Which of 9 crystals with the zinc-blende structure had a Debye temperature of 379.26 K, within 10.00 K? To find out, we calculated the Debye temperature of one candidate at a time, using LDA in GPAW 26.7.0.

The volume per atom of each candidate was already known from earlier calculations. We listed these values in the table below.

| candidate | volume per atom (Å³) |
|---|---|
| SnC | 15.47 |
| ZnTe | 26.69 |
| CdS | 23.74 |
| BeTe | 21.43 |
| CdTe | 32.55 |
| BAs | 13.30 |
| HgTe | 33.23 |
| HgSe | 27.98 |
| CdSe | 26.98 |

Our choice was guided by earlier results for crystals with the zinc-blende structure. In those, a larger volume per atom had mostly come with a lower Debye temperature. We started with HgSe. Its Debye temperature was 146.37 K. We were below the target. Following the rule of thumb, we tried BeTe, whose volume per atom of 21.43 Å³ is smaller. The result was 338.13 K. The last value was too low, so we looked for a smaller volume per atom. With 15.47 Å³, SnC fit, and it gave 482.21 K. This search did not find a crystal, and it is worth seeing why it stopped. The results so far, read through the search rule, placed the wanted volume per atom between 15.47 Å³ and 21.43 Å³, and no untried candidate lay in that range. The closest one was BeTe, with 338.13 K. In total the search took three runs.